## Search over biaxial strain in the (0001) plane for the volume per atom of TiS2 (CdI2 type)

This section finds, by PBE+D3(BJ) calculations in GPAW 26.7.0, the biaxial strain in the (0001) plane at which the volume per atom of TiS2 (CdI2 type) comes within 0.08 Å³ of 17.66 Å³. Calculations are available only at -3, -1.5, 0, +1.5 and +3 %.

At 0 %, the calculation yields 17.93 Å³. The result is too high. The next setting, −3 %, was taken on the side indicated by the fact that stretching a crystal usually gives it more volume. It gave 17.08 Å³. By a linear estimate from the two latest runs, the target lies at about −1.0 %. The run is made at −1.5 %, the nearest possible setting, and gives 17.51 Å³. Neither −1.5 % nor 0 % gives a result within the tolerance, although the target 17.66 Å³ lies between their results and no setting lies between them. The better of the two is −1.5 %, at 17.51 Å³. The linear estimate for the target is about −1.0 %.